Share of Sr replaced by Ca required for a given density in Sr3PbO (Pm-3m)

The share of Sr replaced by Ca giving a density of 5.845 g/cm³ ± 0.050 g/cm³ for Sr3PbO (Pm-3m) is sought. Runs are made with PBEsol in GPAW 26.7.0. Only the settings 0, 33.3, 66.7 and 100 % are available for calculation.

The first run is made at 0 %. Result: 6.000 g/cm³. Since the first run, at the outermost setting, came out too high, the search is confined to the settings on one side of it. The next run, at 33.3 %, gave 5.734 g/cm³. No available setting reaches 5.845 g/cm³ within the tolerance. The target falls between the results at 0 % and 33.3 %, two neighbouring settings. Of these, 33.3 % is closer, with 5.734 g/cm³. A linear estimate between the two results places the target at about 19 %.